A bulk modulus of 113.29 GPa, to within 7.00 GPa, is wanted from among 16 crystals of four elements. The bulk modulus is worked out in CP2K with PBE, one crystal at a time. Values of volume per atom for the candidates come from earlier calculations and are given below.

| candidate | structure | volume per atom (Å³) |
|---|---|---|
| YScInN3 | P3m1 | 13.1 |
| BaCaCu2Se4 | P4/mmm | 26.2 |
| Ba2HfTiS6 | Fm-3m | 24.0 |
| CdPb2Te2Se | P-3m1 | 31.4 |
| LiRePb2O6 | Fm-3m | 12.9 |
| Li3NbTe2S2 | Cmm2 | 32.0 |
| MnAlCoSi | F-43m | 11.1 |
| ZnHgTeSe | R3m | 30.4 |
| ZnHgSiSe4 | I-4 | 27.1 |
| Li3NbTeS3 | R3m | 30.2 |
| HfTiPb2O6 | P4/mmm | 13.4 |
| Na2InAgP2 | P-4m2 | 22.1 |
| Ti2AlCuO6 | R3 | 10.1 |
| GaAuAsCl | I2_12_12_1 | 28.0 |
| LiCuHBr | R3m | 17.3 |
| AlGaPN | P3m1 | 15.4 |

Among crystals of four elements, a larger volume per atom has mostly gone with a lower bulk modulus in earlier results. The search uses this as a guide, within crystals of four elements. The search starts with Ti2AlCuO6, whose bulk modulus comes out at 187.58 GPa. Too high. The next candidate should have a larger volume per atom, so LiCuHBr (17.3 Å³) is tried. It gives 28.05 GPa. A straight line through the two latest results meets the target at a volume per atom of about 13.5 Å³. HfTiPb2O6 (13.4 Å³) is the nearest still untried, and it gives 168.03 GPa. A straight line through the last two results puts the target at a volume per atom of about 14.9 Å³. Of those left, AlGaPN comes nearest (15.4 Å³) and gives 108.73 GPa. The crystal matches the target of 113.29 GPa, so no further crystals need checking.